The task is to find the biaxial strain in the (110) plane that puts the strain normal to the plane of CdCu2SiTe4 (I-42m) at -1.679 %, with a tolerance of 0.200 %. We calculate with PET-OMat-S, using UPET. The available settings are -2.4, -1.2, +1.2 and +2.4 %. There are no runs at any other setting.

The first calculation, at -1.2 %, yields 0.943 %. We know that a crystal that is stretched in a plane usually gets thinner across it. With the current value too high, that points to +1.2 %, and the run there gives -1.001 %.

A linear estimate from the last two runs gives about +2.0 %. The closest available setting is +2.4 %, and it gives -1.810 %. This lies within the tolerance of the target, and the search is done.